At which biaxial strain in the (010) plane does NbMo3C2N2 (Pm) have a density of 8.709 g/cm³? A deviation of up to 0.010 g/cm³ is accepted. The search uses r2SCAN calculations run in GPAW 26.7.0. Only the settings -2.4, -1.6, -0.8 and 0 % are available for runs.

The first setting is 0 %. It yields 8.614 g/cm³. The last result was too low. It follows from physics that stretching a crystal usually lowers its density. The search accordingly proceeds to -0.8 %. The run gives 8.709 g/cm³. The tolerance is met. The search concludes with two runs in total.